# Target effective hole mass among crystals of space group Pm

The question is which of 13 crystals of space group Pm reaches an effective hole mass of 2.06 mₑ, within 0.07 mₑ. I compute the candidates one by one with PBEsol in GPAW.

From earlier calculations, I already have the minimum direct gap for every candidate:

| candidate | minimum direct gap (eV) |
|---|---|
| Si5Ge3 | 0.588 |
| Si5Ge | 0.534 |
| LaScInBiO6 | 2.048 |
| Si7SnC8 | 1.528 |
| TiSn2Pb3O9 | 1.990 |
| WPbO5 | 1.509 |
| La8Se3S3N4 | 1.474 |
| HfMoO5 | 0.796 |
| ZnCd3S4 | 1.099 |
| Ga5InAs3P3 | 0.648 |
| ZnCdCu4Si2Se8 | 0.411 |
| Mg2Zn2Te3S | 0.527 |
| Zn6Cd2TeSeS6 | 0.552 |

I chose candidates with this in mind: among crystals of space group Pm, earlier results show that the effective hole mass is mostly larger where the minimum direct gap is larger. I start with ZnCd3S4, whose effective hole mass comes out at 0.31 mₑ. The last result falls short, so I turn to LaScInBiO6, whose minimum direct gap of 2.048 eV is larger. This gives 2.09 mₑ. LaScInBiO6 gives 2.09 mₑ and so meets the target of 2.06 mₑ, after two runs in all.